## Lattice parameter b of CdS (wurtzite) as a function of share of Cd replaced by Hg

The question is which share of Cd replaced by Hg brings the lattice parameter b of CdS (wurtzite) to 7.2881 Å, within 0.0030 Å. It is answered by PBE calculations carried out with SIESTA. Runs are available at 0, 25, 50 and 75 % and at no intermediate or further settings.

The first run, at 50 %, gives 7.3095 Å.

The value is above the target, and the direction of change is not yet known, so a second run is done at 0 %, giving 7.2886 Å.

This is within the tolerance, so the search ends after two runs.